## Finding the pressure that gives HfN (rock salt) a set lattice parameter a

We calculate the lattice parameter a of HfN (rock salt) with PBE in Quantum ESPRESSO 7.5 at several values of the pressure until it equals 4.5225 Å within 0.0020 Å. The available settings are 0, 1.5, 3 and 4.5 GPa, and no others.

The run at 0 GPa comes out at 4.5436 Å. The current value is too high. As pressure usually shortens the lattice parameters, 1.5 GPa is the setting to try next. It gives 4.5352 Å. Right direction, not far enough, so 3 GPa is next: 4.5270 Å. The last two runs, joined by a straight line, point to about 3.8 GPa. At 4.5 GPa, the closest available, the result is 4.5190 Å. Neither 3 GPa nor 4.5 GPa, adjacent settings whose results straddle 4.5225 Å, is within the tolerance. The nearer result is that of 4.5 GPa, 4.5190 Å, and interpolating between the two gives roughly 3.8 GPa.